Among 13 crystals that contain sulfur, we are looking for one with a minimum direct gap of 2.63 eV, within 0.08 eV. We compute the minimum direct gap for one crystal after another, using HSEsol in VASP. The geometry of each crystal comes from an earlier relaxation with PBEsol.

The table below gives the mean atomic mass of each candidate, which we know in advance.

\begin{tabular}{lrr}
\hline
candidate & structure & mean atomic mass (u) \\
\hline
Cd8Se5S3 & P2/m & 87 \\
Al2CS & R3m & 25 \\
MgZn3S4 & Cm & 44 \\
Zr2HfTiS8 & Amm2 & 55 \\
Pb6SeS5 & P-3m1 & 124 \\
HgPb3S4 & R-3m & 119 \\
Zn5TeS4 & I-4m2 & 58 \\
Pb2SeS & Pmn2\_1 & 131 \\
ScInSeS & R3m & 68 \\
Cd4SeS3 & P-43m & 78 \\
CsNa2CuS2 & P4mm & 51 \\
Zn2TeS & P3m1 & 73 \\
IrSbS & Pca2\_1 & 115 \\
\hline
\end{tabular}

Among crystals that contain sulfur, earlier results show that a higher mean atomic mass mostly comes with a smaller minimum direct gap. This guides which candidate we try next.

Starting with CsNa2CuS2, the minimum direct gap is 1.53 eV. As the result falls short of the target, Al2CS, with a lower mean atomic mass of 25 u, is calculated next and gives 2.60 eV. This result is close enough to 2.63 eV, which makes it the crystal we were after.